## Picking a crystal by its density: a look at crystals that contain aluminium

Which of 9 crystals that contain aluminium has a density of 4.256 g/cm³, within 0.100 g/cm³? To find out, we calculate the density with r2SCAN in VASP, one candidate at a time. To guide the search, the mean atomic mass of each candidate is listed below:

| candidate | mean atomic mass (u) |
|---|---|
| Y4AlGaSb6 (Pm) | 98.6 |
| Al2B4P3N3 (C2) | 19.3 |
| Al3GaIn2As3P3 (Cm) | 58.2 |
| LaSc5Al2O12 (Cm) | 30.5 |
| Sc5Al2N7 (C2/m) | 26.9 |
| Al2InSbP2 (Cm) | 58.7 |
| Al3NiCuPt (P4mm) | 66.4 |
| Al8Ni5Cu2Ir (Cmmm) | 51.8 |
| AlGa2N3 (P3m1) | 34.7 |

Earlier results for crystals that contain aluminium offer a useful guide: those with a higher mean atomic mass mostly have a higher density as well.

1. Our first calculation, for Al2B4P3N3, gives 3.072 g/cm³.
2. That is too low, so the next pick has a higher mean atomic mass: AlGa2N3, at 34.7 u. It gives 5.199 g/cm³.
3. A straight line through the last two results puts the target at a mean atomic mass of about 27.9 u. Of the crystals left, Sc5Al2N7 comes closest, at 26.9 u, and it gives 4.197 g/cm³.

That settles it: this crystal is the one we were after.